# Searching crystals that contain tellurium for a target density

We screened 11 crystals that contain tellurium for a density of 6.437 g/cm³, within 0.100 g/cm³, by calculating one candidate at a time with PBEsol in VASP. For all candidates, the mean atomic mass was available beforehand and is listed below.

```
candidate	structure	mean atomic mass (u)
Pd4Sb4TeSe3	R3	106.4
SnTe2	Pa-3	124.6
K2Te3	Pnma	92.2
Ta3Te4	P6_3/m	150.5
Pd2TeSeS2	P2_1	80.6
Cd5TeSeS3	Imm2	86.5
CdNiTeSe	R3m	94.4
Zn4TeS3	Amm2	60.7
AlInCdTe4	I-4	109.2
Zn3Cd4HgTe8	C2	116.7
HfWTe8	P422	138.3
```

Previous results on crystals that contain tellurium showed the mean atomic mass and the density mostly rising together, those with a higher mean atomic mass having a higher density. This guided the search.

For Pd4Sb4TeSe3, calculated first, the density came out as 8.197 g/cm³. This result was too high, so a crystal with a lower mean atomic mass was taken next: Pd2TeSeS2, with 80.6 u, gave 6.495 g/cm³. This crystal was therefore identified as the one sought, and the search ended after two runs.